### Finding a crystal with a wanted longitudinal speed of sound among crystals of three elements

Among 12 crystals of three elements, which reaches a longitudinal speed of sound of 4.6 km/s to within 0.1 km/s? Calculations with UPET at the PET-OMat-S level, one crystal at a time, decide it. Listed below is the mean atomic mass of each candidate, already known:

```json
[
  {"candidate": "Ru4Ge3C", "structure": "R3", "mean atomic mass (u)": 79.3},
  {"candidate": "KVSe2", "structure": "R3m", "mean atomic mass (u)": 62.0},
  {"candidate": "Al2SbAs", "structure": "R3m", "mean atomic mass (u)": 62.7},
  {"candidate": "Sn3PbS4", "structure": "Pm-3m", "mean atomic mass (u)": 86.4},
  {"candidate": "Fe2CoNi5", "structure": "Pmmm", "mean atomic mass (u)": 58.0},
  {"candidate": "Cr4AlS8", "structure": "F-43m", "mean atomic mass (u)": 37.8},
  {"candidate": "Ni3Cu3Sn2", "structure": "Pm", "mean atomic mass (u)": 75.5},
  {"candidate": "TiCu4W", "structure": "F-43m", "mean atomic mass (u)": 81.0},
  {"candidate": "Si3GeC2", "structure": "P6_3mc", "mean atomic mass (u)": 30.2},
  {"candidate": "HfMnGa2", "structure": "Cmmm", "mean atomic mass (u)": 93.2},
  {"candidate": "Fe2CoPb", "structure": "F-43m", "mean atomic mass (u)": 94.5},
  {"candidate": "Mn3InC", "structure": "Pm-3m", "mean atomic mass (u)": 58.3}
]
```

Following earlier results for crystals of three elements, in which a higher mean atomic mass mostly came with a lower longitudinal speed of sound, the choice is made accordingly. The first candidate is Mn3InC, with a longitudinal speed of sound of 4.9 km/s. Since the value is too high, we pick Al2SbAs with its higher mean atomic mass (62.7 u) and obtain 5.1 km/s. With Al2SbAs, the value went the wrong way, which shows that the mean atomic mass is not the only factor. We go on. Since the value is too high, we pick Ni3Cu3Sn2 with its higher mean atomic mass (75.5 u) and obtain 4.6 km/s. That matches 4.6 km/s within tolerance, and this crystal is the one looked for, found after three runs.